## Which value of the share of Ga replaced by Al gives GaInN2 (Cm) the wanted effective electron mass

The aim was an effective electron mass of 0.160 mₑ for GaInN2 (Cm), within 0.005 mₑ, by varying the share of Ga replaced by Al. Calculations used PBEsol in VASP 6.6.1. Only 0, 33.3, 66.7 and 100 % are available as settings for the runs.

The first run, at 0 %, gives 0.064 mₑ.

An extreme setting was tried first. It gave a value that was too low, which left settings on one side only. The second run, with 66.7 %, gave 0.136 mₑ.

A straight line through the last two runs reaches the target at about 89 %. The nearest available setting is 100 %, which gives 0.161 mₑ.

This lies within the tolerance, which ends the search after three runs.

The table below lists all runs in the order in which they were made.

| share replaced (%) | electron mass (mₑ) |
|---|---|
| 0 | 0.064 |
| 66.7 | 0.136 |
| 100 | 0.161 |